At which strain along [1-100] under uniaxial stress does the volume per atom of BaAu5 (P6/mmm) come to 22.74 Å³, within 0.01 Å³? We answered this with r2SCAN calculations in GPAW. Only 0, +1.5, +3 and +4.5 % are available as settings for the runs.

At +1.5 %, the result is 22.64 Å³. It is known that stretching a crystal usually gives it more volume. The result so far was too low, so the next setting was +4.5 %. This gave 22.85 Å³. A straight line through the last two runs reaches the target at about +2.9 %. The nearest available setting is +3 %, which gives 22.73 Å³. The target was 22.74 Å³, and this result is within the tolerance. The search ended after three runs.